Setting the in-plane stress of PdBi2 (I4/mmm) by variation of biaxial strain in the (001) plane

The aim was to find the biaxial strain in the (001) plane at which the in-plane stress of PdBi2 (I4/mmm) reached 2.44 GPa, within 0.20 GPa. This was determined by calculations with PBE+D3(BJ) in the unnamed code. Only the settings -2.4, -1.2, +1.2 and +2.4 % were accessible to the calculations.

Starting at -1.2 %, the calculation gave a value of -1.13 GPa. The current value was too low, and because more stretching needs more tensile stress, the search turned to the side this implied. At +1.2 % the result was 1.28 GPa. From a linear estimate based on the last two runs, the target was expected at about +2.4 %. The next run, at +2.4 %, gave 2.46 GPa. The value was within the tolerance, so the search concluded after three runs.